### Locating the strain along [110] under uniaxial stress at which SiO2 (rutile) reaches a target volume per atom

Using PBE in CP2K 2026.2, we look for the strain along [110] under uniaxial stress at which the volume per atom of SiO2 (rutile) equals 7.912 Å³ to within 0.010 Å³. The choice is limited to -2, -1, 0, +1 and +2 %. Runs at other settings are not possible.

The first run, at 0 %, gives 8.038 Å³. The result so far is too high, and stretching a crystal usually gives it more volume. On that basis the search continues with -1 %, which returns 7.973 Å³. Drawing a straight line through the last two results, we expect the target at about -1.9 %. The nearest setting we can use is -2 %, and it gives 7.909 Å³. This is within the tolerance, so the search ends here.

For reference, every run is collected in the following table in the order it was carried out.

| strain (%) | volume per atom (Å³) |
|---|---|
| 0 | 8.038 |
| -1 | 7.973 |
| -2 | 7.909 |